# SiGe (zinc blende): adjusting biaxial strain in the (001) plane to reach a set minimum direct gap

Task: find the biaxial strain in the (001) plane at which the minimum direct gap of SiGe (zinc blende) reaches 1.508 eV, within 0.020 eV. Calculations with PBE in Elk answer this. Geometries were taken from PBEsol relaxations done before these calculations. Runs are possible only at -1.5, -0.75, 0, +0.75 and +1.5 %.

At 0 %, the first result is 1.679 eV.

Too high so far. With a single point the direction is unknown, so +0.75 % is tried next, giving 1.518 eV.

That is within the tolerance of the target, so the search ends.